The density of Mg3Zn4CdO8 (Pm) depends on the biaxial strain in the (001) plane. We look for the setting that gives 4.55 g/cm³, within 0.01 g/cm³. Each run uses PBE in VASP. We restrict the search to the settings we can compute, which are -1.2, 0, +1.2 and +2.4 %.

We start at 0 %. The result is 4.66 g/cm³.

Here stretching a crystal usually lowers its density. Our result is too high, so +2.4 % is the sensible next step. It yields 4.55 g/cm³. This is close enough. We end the search here.